A screen of crystals that contain oxygen for a chosen mean nearest-neighbour distance

Among 13 crystals that contain oxygen, the workflow searches for one with a mean nearest-neighbour distance of 2.4576 Å within 0.0300 Å. The mean nearest-neighbour distance is obtained from r2SCAN calculations in the unnamed code, one candidate at a time. The search is guided by the mean atomic mass, which is known for each candidate and listed here.

```
candidate            mean atomic mass (u)
K3NaSe2O8 (P-3m1)                      30
Cd4Bi2O (I4/mmm)                      126
Ge3Sn9O16 (C222)                       55
HfWO4 (P-42_1m)                        71
TiVO4 (Pnc2)                           27
Ba2GaSbO6 (P4/mmm)                     56
SrCaZr2O6 (Cmmm)                       41
FeSbO4 (I-4m2)                         40
Sr2Ti2O5 (P4/mmm)                      39
Ba2LaSbO6 (Fm-3m)                      63
Bi2SeO2 (I4/mmm)                      106
BeCu3O4 (P-43m)                        33
Ag2O (antifluorite)                    77
```

Previous results for crystals that contain oxygen point to a common trend, in which candidates with a higher mean atomic mass mostly have a larger mean nearest-neighbour distance. This trend is used to pick the next candidate. The first calculation is for K3NaSe2O8. Its mean nearest-neighbour distance comes out as 1.9142 Å. Because the value is too low, the search turns to Bi2SeO2, which has a higher mean atomic mass (106 u). The calculation gives 2.5133 Å. Since the value is too high, a candidate with a lower mean atomic mass is chosen next. This is Ag2O, whose mean atomic mass is 77 u, and its result is 2.4695 Å. The search is complete after three runs, because this crystal matches the target within the tolerance.